I look for the pressure at which the mean nearest-neighbour distance of MgF2 (Pa-3) comes to 1.9377 Å, within 0.0050 Å, using PBEsol in SIESTA 5.4.2. I could only run the calculations at 0, 5, 10 and 20 GPa.

At 0 GPa, the first result is 2.0330 Å.

The value so far is too high. Since pressure usually brings the atoms closer together, I moved to 5 GPa, which gave 2.0040 Å.

A linear estimate gives about 16.4 GPa. The nearest setting to that is 20 GPa, where the result is 1.9411 Å.

This result is within the tolerance, which ends the search after three runs.